Effect of share of Pt replaced by Ag on the lattice parameter c of AuPt3 (Cmmm), with a target value in view

I search for the share of Pt replaced by Ag that brings the lattice parameter c of AuPt3 (Cmmm) to 2.8199 Å ± 0.0007 Å, calculating with PET-OMat-S in UPET. Available settings: 0, 4.17, 8.33 and 16.67 %. Calculations at other settings are not possible.

Starting at 4.17 %, I get 2.8235 Å.

Too high so far. I probe 8.33 % to see which way the value moves, and obtain 2.8325 Å.

Wrong direction. I switch to 0 % on the other side and get 2.8203 Å.

That is within the tolerance, so the search ends here.

I summarise all of these runs in the following table, in the order made.

| share replaced (%) | c (Å) |
|---|---|
| 4.17 | 2.8235 |
| 8.33 | 2.8325 |
| 0 | 2.8203 |